Selecting from crystals of space group P2/m a crystal of given transverse speed of sound

Which of 10 crystals of space group P2/m has a transverse speed of sound of 4.6 km/s, within 0.1 km/s? Calculations with PET-OMat-S+D3(BJ) in UPET answer this, one candidate at a time.

The mean nearest-neighbour distance of each candidate is already known from earlier calculations and is listed in the following table.

| candidate | mean nearest-neighbour distance (Å) |
|---|---|
| FeSeS | 2.2665 |
| Y3Sc2InN6 | 2.3220 |
| BiSbTe3 | 3.0509 |
| MgAlSe2I | 2.5950 |
| CaSc2Te2Se2 | 2.7525 |
| Sc3AlIn2N6 | 2.1971 |
| CaYScTe2Se2 | 2.7937 |
| Al2PBrCl2 | 2.2615 |
| YAl2InN4 | 2.1358 |
| YScAlInN4 | 2.1947 |

Earlier results for crystals of space group P2/m show that those with a larger mean nearest-neighbour distance mostly have a lower transverse speed of sound. This guides the choice among the candidates.

We begin with YScAlInN4, for which the calculation gives 4.3 km/s. As the last result is too low, we move to YAl2InN4, whose mean nearest-neighbour distance is smaller at 2.1358 Å, and obtain 4.6 km/s. The value lies within the tolerance, so this is the crystal the search was meant to find.